### Target density of AlGaIn2O6 (P-6m2) via control of biaxial strain in the (0001) plane

Objective: find the biaxial strain in the (0001) plane at which the density of AlGaIn2O6 (P-6m2) reaches 5.951 g/cm³ within 0.010 g/cm³. Each run is a MACE-MPA-0 calculation in MACE. Runs are available only at the following settings: 0, +1.2, +2.4 and +3.6 %.

Starting at +2.4 %, the result is 5.876 g/cm³.

The current result is too low. It is known that stretching a crystal usually lowers its density. Accordingly, 0 % is chosen next. Result: 6.031 g/cm³.

From a linear estimate the target lies at about +1.2 %. At +1.2 %, the nearest available setting, the value is 5.951 g/cm³.

The search is terminated: the tolerance is satisfied after three runs.